For TiSiO4 (Cmmm), the biaxial strain in the (001) plane was sought at which the volume per atom equalled 9.40 Å³ to within 0.02 Å³. The volume per atom was calculated with PBE using VASP 6.6.1. The calculations were restricted to -0.8, 0, +0.8 and +1.6 %, and no other settings were available.

The initial setting was 0 %, for which 9.36 Å³ was obtained. The current value was too low, and because stretching a crystal usually gives it more volume, the search turned to the side this implied. At +0.8 % the result was 9.47 Å³. The search therefore found no suitable setting. Of the two neighbouring settings 0 % and +0.8 %, whose results lay on either side of the target of 9.40 Å³, 0 % was closer, with 9.36 Å³. Linear interpolation gave an estimate of about +0.29 %.